### Search among crystals of space group Pm-3m for a crystal with the wanted mean nearest-neighbour distance

Among 11 crystals of space group Pm-3m, we look for one whose mean nearest-neighbour distance equals 3.105 Å, within 0.040 Å, calculating one candidate after another with PBE in CP2K 2026.2. The mean atomic mass of each candidate is already known and appears in the table below.

| candidate | mean atomic mass (u) |
|---|---|
| TiGa3N4 | 39 |
| Ca3SnO | 51 |
| NiRu3Si8 | 49 |
| Sn4Te3Se | 117 |
| Ti3TlN | 72 |
| Ca3GeO | 42 |
| In | 115 |
| K4Br3Cl | 54 |
| Ti3InN4 | 39 |
| GaBi3Br3 | 134 |
| ZnNi3Si | 54 |

The choice follows a trend in earlier results for crystals of space group Pm-3m: where the mean atomic mass is higher, the mean nearest-neighbour distance is mostly larger as well. We start with ZnNi3Si, which gives 2.274 Å. This is too low, so the next candidate has a higher mean atomic mass: Sn4Te3Se, at 117 u. It gives 3.180 Å. A linear estimate from the last two results points to a mean atomic mass near 112 u. The closest remaining candidate is In, at 115 u, and it yields 3.103 Å. The search therefore ends with this crystal as the one sought.